Question: at what biaxial strain in the (100) plane is the density of TaNbV2O10 (Pm) equal to 4.86 g/cm³, within 0.01 g/cm³? Method: PET-OMAD-S calculations with UPET. Keep in mind that runs can be done at -2.4, -1.2, 0, +1.2 and +2.4 % and nowhere in between.

Start with 0 %: the result is 4.92 g/cm³.

So far the result is too high. We know that stretching a crystal usually lowers its density, so we move to +1.2 % and get 4.85 g/cm³.

That is close enough to 4.86 g/cm³, so we stop.

For exactly 4.86 g/cm³, interpolation between the runs gives about +1.03 %.